Calculations with r2SCAN in VASP search 10 crystals of space group I-42m for an effective electron mass of 0.24 mₑ, within 0.02 mₑ, one candidate at a time.

The table below collects the band gap of every candidate, taken from earlier calculations.

| candidate | band gap (eV) |
|---|---|
| BaAl2SnO6 | 1.4 |
| LaYAl2O6 | 4.2 |
| Mg2AlCuTe4 | 1.9 |
| Mg2AlCuS4 | 2.6 |
| Al4SeCN2 | 0.9 |
| AlCd2AgSe4 | 1.3 |
| LaLuGa2O6 | 4.3 |
| MgBe3O4 | 6.7 |
| Mg2AlCuSe4 | 2.0 |
| KLaSn2O6 | 2.4 |

Earlier results for crystals of space group I-42m show that those with a larger band gap mostly have a larger effective electron mass, and this guides the choice of the next candidate.

1. We begin with MgBe3O4 and obtain 0.48 mₑ.
2. That is too high, so the next candidate has a smaller band gap: LaLuGa2O6, at 4.3 eV. It gives 0.83 mₑ.
3. The result for LaLuGa2O6 runs against the rule of thumb and moves away from the target. Since the band gap is not the whole story, the search carries on. Since the value is too high, the search moves to Al4SeCN2, whose band gap is smaller at 0.9 eV. Its result is 0.24 mₑ.

This matches the target of 0.24 mₑ, and the search stops after three runs.